This search seeks the biaxial strain in the (001) plane for which SiGe3O8 (Immm) has a minimum direct gap of 2.604 eV, with a tolerance of 0.050 eV. Each run is an LDA calculation performed in GPAW. Calculations are available only at the following settings: -3, -2, -1 and 0 %.

The first run, at 0 %, gives 2.432 eV.

The first run lay at the limit of the available settings, and its value is too low. Of the settings left, -1 % is taken next. The result is 2.705 eV.

The adjacent settings -1 % and 0 % enclose the target of 2.604 eV between their results, and no further setting lies between them. Neither result is within the tolerance. The closest result is that of -1 %, 2.705 eV, and a straight line between the two reaches the target near -0.6 %.